At which share of Ge replaced by Sn does Si3Ge3N8 (Cc) reach a band gap of 3.532 eV, within 0.100 eV? We answer that by running HSE06 calculations in the unnamed plane-wave code. We can only run it at 0, 33.3, 66.7, 83.3 and 100 %, so those are the settings to pick from.

First try: 83.3 %, which gives 3.186 eV. That's too low, and from one run we can't tell which way to go, so we try 100 %. It gives 2.910 eV. From a straight line through the last two runs, the target should be around 62 %. We run at 66.7 %, the nearest available setting, and get 3.497 eV. So we're within the tolerance, and that ends the search.